To find the biaxial strain in the (11-20) plane that brings the density of Ti4HgPbC2 (P-6m2) to 8.37 g/cm³, within a tolerance of 0.01 g/cm³, a sequence of MACE-MPA-0 calculations was run with MACE. Because runs can be performed only at -1, -0.5, 0, +0.5 and +1 %, the discussion that follows is confined to these settings.

Starting at 0 %, one obtains 8.42 g/cm³. The result so far was too high, and since stretching a crystal usually lowers its density, the next run used +1 %, which gave 8.32 g/cm³. A straight line through the last two runs reaches the target at about +0.50 %, and the nearest available setting, +0.5 %, gives 8.37 g/cm³. Since this meets the target of 8.37 g/cm³ within the tolerance, the search ended here, having required three runs in all.